### Search for the pressure that gives HfTiPb2O6 (P4/mmm) a target volume per atom

The question is at which pressure the volume per atom of HfTiPb2O6 (P4/mmm) reaches 13.264 Å³, within 0.020 Å³. Calculations with SevenNet-0 in SevenNet 0.13.0 answer it. Runs are possible only at the following settings: 0, 1.5, 3, 4.5 and 6 GPa.

The first setting is 0 GPa. It yields 13.502 Å³.

The current value is too high. It is known that pressure lowers the volume per atom. The next setting is chosen on that basis. The run uses 3 GPa. It gives 13.266 Å³.

The target of 13.264 Å³ is met within the tolerance. The search stops here.